# Locating the biaxial strain in the (001) plane that yields the required strain normal to the plane in Cs2SnI6 (Fm-3m)

This entry records a search for the biaxial strain in the (001) plane that brings the strain normal to the plane of Cs2SnI6 (Fm-3m) to 1.40 %, with a tolerance of 0.20 %. Each run uses PET-MAD-S 1.6 in UPET 0.3.1. Calculations are available only at -1.5, -0.75, +0.75 and +1.5 %.

Starting at -0.75 %, the result is 0.77 %. At this stage the result is too low. It is known that a crystal that is stretched in a plane usually gets thinner across it, so the search moved to -1.5 %, which gave 1.49 %. This meets the target within the tolerance, so the search is complete after two runs. An interpolation between the runs puts the point of exactly 1.40 % at roughly -1.406 %.